## A target effective hole mass among crystals that contain tin

The candidates are 15 crystals that contain tin. The goal is an effective hole mass of 1.047 mₑ, within 0.100 mₑ. Each candidate is calculated separately with r2SCAN in VASP. The following table lists the minimum direct gap of each candidate. These values come from earlier calculations.

<table>
<tr><th>candidate</th><th>minimum direct gap (eV)</th></tr>
<tr><td>Cs2BaSnBr2Cl4 (I4/mmm)</td><td>3.61</td></tr>
<tr><td>Zn3Sn2O5 (Imm2)</td><td>2.31</td></tr>
<tr><td>Sn6Pb2Te2Se5S (Pm)</td><td>1.11</td></tr>
<tr><td>RbSnBr3 (cubic perovskite)</td><td>0.62</td></tr>
<tr><td>Ge3SnO7 (C2)</td><td>2.56</td></tr>
<tr><td>Sn2Sb2O7 (Fd-3m)</td><td>2.68</td></tr>
<tr><td>Zr2SiSnO8 (Imm2)</td><td>3.10</td></tr>
<tr><td>WSiSn2O8 (R3m)</td><td>2.63</td></tr>
<tr><td>Hf2SiSnO8 (Cmm2)</td><td>3.66</td></tr>
<tr><td>Na2WSnO6 (R-3)</td><td>3.58</td></tr>
<tr><td>Cs2SnPbF6 (P4/mmm)</td><td>2.23</td></tr>
<tr><td>Sr2HfSnO6 (Fm-3m)</td><td>4.86</td></tr>
<tr><td>Si5Ge3Sn2 (Cm)</td><td>0.56</td></tr>
<tr><td>SnPb2Te2Se (P-3m1)</td><td>0.61</td></tr>
<tr><td>SiSn3O8 (P2/m)</td><td>2.21</td></tr>
</table>

For crystals that contain tin, earlier results show a trend. Where the minimum direct gap is larger, the effective hole mass is mostly larger. The choice of candidates follows this trend.

Candidate one is Zr2SiSnO8. It yields 1.726 mₑ. The result lies above the target. The search moves to a smaller minimum direct gap. The next candidate is Zn3Sn2O5, with 2.31 eV. It yields 1.028 mₑ. This crystal meets the tolerance. The search among candidates is complete.